We look for a crystal among 12 crystals of space group P4/mmm whose Young's modulus is 233.24 GPa, to within 8.00 GPa. Candidates are calculated one by one with SevenNet-0 in SevenNet. We already have the formation energy of every candidate from earlier calculations. These values are:

\begin{tabular}{lr}
\hline
candidate & formation energy (eV/atom) \\
\hline
Ba3ZrHf2O9 & -3.37 \\
CaHf2PbO6 & -2.94 \\
KGeI2Br & -0.99 \\
Sr2HfPbO6 & -2.52 \\
BaSr2Nb3O9 & -2.80 \\
HfTiAsC & -0.40 \\
Sr2CrHgS4 & -1.17 \\
TaNbCo6 & -0.20 \\
LaTiAl2O6 & -2.83 \\
Mn2FeCo9 & 0.00 \\
Ba3ZrSn2O9 & -2.58 \\
ZrHfAsC & -0.59 \\
\hline
\end{tabular}

In earlier results for crystals of space group P4/mmm, the Young's modulus was mostly lower when the formation energy was higher. The next candidate is chosen with this in mind.

The search begins with KGeI2Br, and the result is 24.81 GPa. Too low. Moving to a lower formation energy, the search takes CaHf2PbO6, at -2.94 eV/atom, which returns 212.38 GPa. Drawing a straight line through the last two results, we expect the target near a formation energy of -3.16 eV/atom. Ba3ZrHf2O9, with -3.37 eV/atom, is the nearest remaining candidate and gives 236.39 GPa. The search therefore ends with this crystal.